This section describes a search among 9 films that contain palladium for a work function of 4.39 eV, with a tolerance of 0.04 eV. Calculations are performed with r2SCAN in VASP, one candidate at a time.

For each candidate, the mean nearest-neighbour distance obtained in earlier calculations is shown below.

| candidate | crystal structure | film | mean nearest-neighbour distance (Å) |
|---|---|---|---|
| CaPd2Ge2(100) | I4/mmm | 6.4 Å | 2.582 |
| PdSn(001) | Pnma | 12.6 Å | 2.668 |
| NiPdSi2(110) | Pmm2 | 4.6 Å | 2.335 |
| TiPdGe(10-10) | P-62m | 13.2 Å | 2.547 |
| PdPtSi2(010) | Pmc2_1 | 18.0 Å | 2.409 |
| PdTeSe(11-20) | P3m1 | 5.9 Å | 2.534 |
| HfPdSi(001) | Pnma | 15.0 Å | 2.557 |
| PdRuSiGe(100) | P2_1 | 14.4 Å | 2.469 |
| Pd2SiGe(010) | Pmc2_1 | 18.5 Å | 2.451 |

For films that contain palladium, it is known from earlier results that a larger mean nearest-neighbour distance is mostly accompanied by a smaller work function. This trend is used to select the next candidate.

As the first candidate, PdPtSi2(010) is calculated, and its work function comes out as 4.81 eV. This result is above the target, so a crystal with a larger mean nearest-neighbour distance is taken next: PdRuSiGe(100), whose mean nearest-neighbour distance is 2.469 Å. It gives 4.41 eV. The target is thereby met within the tolerance, and this crystal is taken as the one looked for.